The task is to find, among 15 crystals of two elements, one with a maximum zone-centre phonon frequency without LO shift of 939.01 cm⁻¹ within 10.00 cm⁻¹. Candidates are calculated one by one with AM05 in SIESTA.

The table lists the known mean atomic mass of every candidate.

```
candidate             mean atomic mass (u)
InN (zinc blende)                       64
AlAs (wurtzite)                         51
SnBr2 (rutile)                          93
Al2Ru (Fddd)                            52
NbMo (CsCl type)                        94
YP (rock salt)                          60
SrLa (WC type)                         113
MgSe (zinc blende)                      52
Al2Pt (antifluorite)                    83
CuI (wurtzite)                          95
SiC (R-3m)                              20
Hf2Ag (I4/mmm)                         155
GePb (zinc blende)                     140
GaAs (zinc blende)                      72
AgMo (P4/mmm)                          102
```

For crystals of two elements, earlier results link a higher mean atomic mass to a lower maximum zone-centre phonon frequency without LO shift in most cases. The choice of the next candidate follows this trend. The first candidate is Al2Pt, with a maximum zone-centre phonon frequency without LO shift of 305.32 cm⁻¹. This is too low, so the next candidate has a lower mean atomic mass: SiC, at 20 u. It gives 939.69 cm⁻¹. This crystal meets the target of 939.01 cm⁻¹ within the tolerance and is the one that was looked for.